Using PBEsol in VASP, I searched for the biaxial strain in the (001) plane at which Nb3Al5 (Pmmm) has a density of 5.398 g/cm³, to within 0.008 g/cm³. The available runs cover -1.5, -0.75, 0, +0.75 and +1.5 % and nothing in between.

The run at +0.75 % comes out at 5.316 g/cm³.

At this point the value was too low, and it is known that stretching a crystal usually lowers its density. Following that, I tried -0.75 %, which gave 5.401 g/cm³.

So the answer is -0.75 %, where the value is 5.401 g/cm³, close enough to 5.398 g/cm³. I needed two runs.

An interpolation between the runs puts exactly 5.398 g/cm³ at about -0.697 %.